The task: find, among 12 crystals of four elements, a crystal whose minimum direct gap is 2.8 eV within 0.1 eV. We run HSE06@PBE in GPAW 26.7.0, one candidate at a time. We used structures already relaxed with PBE and did not relax them again.

For all candidates the mean atomic mass is known in advance:

<table>
<tr><th>candidate</th><th>structure</th><th>mean atomic mass (u)</th></tr>
<tr><td>AlGa2BN4</td><td>Cm</td><td>29.2</td></tr>
<tr><td>Al2Ga2AsP3</td><td>Fmm2</td><td>45.2</td></tr>
<tr><td>Ca4BiAsO</td><td>I4mm</td><td>65.7</td></tr>
<tr><td>Ca6SbPCl6</td><td>P4/mmm</td><td>43.3</td></tr>
<tr><td>Al3Ga3As5N</td><td>Pmm2</td><td>56.6</td></tr>
<tr><td>Ba2H3Se6N</td><td>P-62m</td><td>63.8</td></tr>
<tr><td>KLi2AuO2</td><td>Imm2</td><td>47.0</td></tr>
<tr><td>AlIn2BN4</td><td>Cm</td><td>40.4</td></tr>
<tr><td>Ga3SbAsP</td><td>Imm2</td><td>72.8</td></tr>
<tr><td>ZrSi2GeO8</td><td>I-4</td><td>29.0</td></tr>
<tr><td>Li6TaNbO16</td><td>C2</td><td>23.8</td></tr>
<tr><td>GaInAsP</td><td>Pmc2_1</td><td>72.6</td></tr>
</table>

In earlier results for crystals of four elements, the minimum direct gap was mostly smaller where the mean atomic mass was higher. This tells us which candidate to try next.

We start with Al2Ga2AsP3: 2.3 eV. Below the target, so a lower mean atomic mass is next: Ca6SbPCl6 with 43.3 u. Result: 2.8 eV. The search stops with this crystal, since it is the one we were looking for.